## Worked example: finding the biaxial strain in the (11-20) plane at which Hf2TiCN2 (P3m1) reaches a chosen mean nearest-neighbour distance

We want the biaxial strain in the (11-20) plane that brings the mean nearest-neighbour distance of Hf2TiCN2 (P3m1) to 2.2097 Å, with a tolerance of 0.0006 Å. To find it, we run calculations with SevenNet-l3i5 in SevenNet at several settings. Keep in mind that results can be obtained for -0.5, 0, +0.5 and +1 % only, so those are the settings we can check.

We start at 0 %. The result is 2.2187 Å. The value so far is too high. Since stretching a crystal usually moves its atoms apart, the next setting should be −0.5 %. It gives 2.2098 Å. The result falls within the tolerance, so the search is finished after two runs.